Which of these 15 crystals of four elements comes to a minimum direct gap of 2.51 eV, within 0.10 eV? Each is calculated in turn with PBE+D3(BJ) using GPAW 26.7.0. The structures used here had first been relaxed with PBEsol.

The mean atomic mass of each candidate is already known and listed below.

| candidate | mean atomic mass (u) |
|---|---|
| Zn3Sb2S2Cl8 (C2/m) | 52 |
| Zn2CdSe2S (P3m1) | 72 |
| Si2GeSnSe8 (P2) | 73 |
| KLi2AsO4 (I-42m) | 24 |
| Cs4MgAs2Cl12 (R-3m) | 60 |
| Al4SiSnO10 (Amm2) | 26 |
| Al2Ag2SeS3 (C2) | 56 |
| MgCd2HgTe4 (Cm) | 120 |
| Ga3B3AsN5 (Cm) | 32 |
| Si2GeSnO8 (Cmmm) | 31 |
| AlGaIn2O6 (P-6m2) | 42 |
| GaIn3As2P2 (Amm2) | 78 |
| AlGa2As2P (P3m1) | 58 |
| CdHgSnSe4 (I-4) | 107 |
| Al2GaAs2P (P3m1) | 51 |

Previous work on crystals of four elements shows that their mean atomic masses and minimum direct gaps mostly move in opposite directions, which guides the selection. The first candidate is AlGa2As2P, with a minimum direct gap of 1.15 eV. To raise the result, we choose Si2GeSnO8, whose mean atomic mass of 31 u is lower. The calculation gives 2.55 eV. This result lies within the tolerance, which identifies the crystal being searched for.